Locating the thickness of a film with (100) faces at which WO2 (rutile) attains a required work function

Using Quantum ESPRESSO 7.5 with PBE, we determined which thickness of a film with (100) faces brings the work function of WO2 (rutile) to 6.017 eV, allowing a deviation of 0.020 eV. Runs are available at 5, 7.5, 10 and 12.5 Å and at no other settings.

The first run, at 12.5 Å, gives 5.892 eV. An undershoot at the very first run, which used the outermost setting, leaves a single direction open. Moving one step in that direction, to 7.5 Å, gives 6.017 eV. This meets the target within the tolerance, and the search is therefore complete.